### Tuning the volume per atom of Mg3BN3 (P4/mmm) by biaxial strain in the (001) plane

At which biaxial strain in the (001) plane does the volume per atom of Mg3BN3 (P4/mmm) reach 10.63 Å³, within 0.03 Å³? PBEsol calculations in VASP are used to find out. Only -2, -1, 0, +1 and +2 % can be used as settings for the runs.

We start at -1 % and obtain 10.47 Å³. Because stretching a crystal usually gives it more volume, a value that is too low points to 0 % as the next setting. That run gives 10.64 Å³. This meets the target within the tolerance, which ends the search. The interpolated setting for exactly 10.63 Å³ is about -0.06 %.